The aim is to find, among 11 crystals that contain aluminium, one with a shear modulus of 24 GPa, within 4 GPa. Candidates are calculated one by one with r2SCAN in VASP. Earlier calculations give the mean nearest-neighbour distance of each candidate:

| candidate | structure | mean nearest-neighbour distance (Å) |
|---|---|---|
| Al2GaBiAs2 | P3m1 | 2.503 |
| Al4As3P | Pmm2 | 2.417 |
| AlP | WC type | 2.550 |
| Al2CuAgTe4 | I-4 | 2.631 |
| GaAlN2 | P-4m2 | 1.906 |
| AlGaAg2Te4 | I-4 | 2.675 |
| Sc3AlN4 | C2/m | 2.166 |
| Al3Cu | Cu3Au type | 2.747 |
| Al2CdSe4 | spinel | 2.581 |
| AlIn4As5 | I-4m2 | 2.592 |
| AlB2As3 | P3m1 | 2.132 |

For crystals that contain aluminium, earlier results link a larger mean nearest-neighbour distance to a lower shear modulus in most cases, which helps pick the next candidate.

AlB2As3 comes first. Its shear modulus is 81 GPa.

Since the value is too high, Al2GaBiAs2 is tried next for its larger mean nearest-neighbour distance of 2.503 Å. It gives 36 GPa.

A linear estimate from the last two results gives a mean nearest-neighbour distance of about 2.602 Å. The closest remaining candidate is AlIn4As5, with 2.592 Å. It gives 32 GPa.

That is too high, so the next candidate has a larger mean nearest-neighbour distance: Al2CuAgTe4, at 2.631 Å. It gives 22 GPa.

That matches 24 GPa within the tolerance. The search stops after four runs.